### Selecting from films that contain strontium by surface energy

Runs with SevenNet-0 in SevenNet are used to find a crystal with a surface energy of 0.75 J/m², within 0.03 J/m². There are 12 films that contain strontium to choose from, and they are calculated one at a time.

For each candidate, the mean nearest-neighbour distance is already known from previous calculations. The table collects these values.

| candidate | crystal structure | film | mean nearest-neighbour distance (Å) |
|---|---|---|---|
| SrPd2As2(100) | I4/mmm | 4.4 Å | 2.583 |
| Sr2VO4(001) | I4/mmm | 12.8 Å | 2.129 |
| Sr2FeCuSO3(100) | P4/nmm | 5.8 Å | 2.154 |
| Sr2TiO4(100) | I4/mmm | 9.7 Å | 2.103 |
| SrAg4Sb2(10-10) | R-3m | 4.1 Å | 2.840 |
| SrCa4O5(010) | C2/m | 6.8 Å | 2.250 |
| Sr2ZnCu2S2O2(100) | I4/mmm | 7.9 Å | 2.252 |
| SrZnO2(010) | Pnma | 5.0 Å | 2.034 |
| SrNi2As2(101) | I4/mmm | 3.9 Å | 2.406 |
| Sr4As2O(100) | I4/mmm | 4.8 Å | 2.723 |
| SrS(110) | rock salt | 8.5 Å | 2.896 |
| Sr2ZrTiO6(100) | I4/m | 11.4 Å | 2.068 |

Within films that contain strontium, the surface energy is mostly lower where the mean nearest-neighbour distance is larger. This rule from earlier results directs the search.

The first candidate is Sr2ZnCu2S2O2(100). Its surface energy comes out as 0.61 J/m². The target is higher than this. A smaller mean nearest-neighbour distance is needed. Sr2ZrTiO6(100), with 2.068 Å, yields 0.91 J/m². A linear estimate gives about 2.166 Å for the mean nearest-neighbour distance. Among the remaining crystals, Sr2FeCuSO3(100) at 2.154 Å is nearest. It gives 0.72 J/m². This is within the tolerance. This crystal is the one sought.